PBEsol calculations in GPAW are used to find the pressure that gives Y (hcp) a lattice parameter c of 5.4869 Å. A result within 0.0090 Å counts as a match. Only 0, 1.5, 3, 4.5 and 6 GPa can be used as settings.

Starting at 0 GPa gives a value of 5.5903 Å. The last result was too high. The choice of the next setting follows from the fact that pressure usually shortens the lattice parameters. That setting is 1.5 GPa. It yields 5.5372 Å. The last two points, joined by a straight line, meet the target at about 2.9 GPa. The closest setting on offer is 3 GPa. There the value is 5.4904 Å. This lies close enough to the target of 5.4869 Å. The search stops after three runs.

Runs, in the order performed:

| pressure (GPa) | c (Å) |
|---|---|
| 0 | 5.5903 |
| 1.5 | 5.5372 |
| 3 | 5.4904 |